In this part we want to find the biaxial strain in the (100) plane at which the band gap of In2SiGeO7 (Cm) reaches 4.309 eV, within 0.007 eV. To answer this we ran calculations with HSE06@PBE in GPAW. The structures we used were relaxed beforehand with a different method, PBEsol. Only the settings -1.6, -0.8, 0, +0.8 and +1.6 % were possible for the runs.

The first run, at 0 %, gives 4.240 eV.

This is too low, and one run cannot tell us which way to go, so we tried +0.8 % next. It gives 4.201 eV.

From a straight line through the last two runs we expect the target at about -1.42 %. The nearest setting is -1.6 %, giving 4.323 eV.

The target lies between the results at -1.6 % and 0 %, so we tried -0.8 %, which lies between them. It gives 4.306 eV.

That lies within the tolerance of the target, so no more runs are needed.

An interpolation between the runs puts the exact value of 4.309 eV at about -0.941 %.